For V3Fe3Co2 (P-4m2), a density of 7.981 g/cm³ is targeted, with a tolerance of 0.006 g/cm³. The biaxial strain in the (001) plane is varied, and each setting is calculated with PBEsol in VASP. The calculations are available only at the following settings: -0.5, 0, +0.5 and +1 %.

The initial setting is 0 %. It gives 8.019 g/cm³. The last result was too high. The correction follows from the fact that stretching a crystal usually lowers its density. The next run was made at +1 %. This gave 7.940 g/cm³. A linear estimate from the last two results points to about +0.48 %. The run at +0.5 %, the closest available setting, gives 7.980 g/cm³. This value is within the tolerance. The search ends after three runs.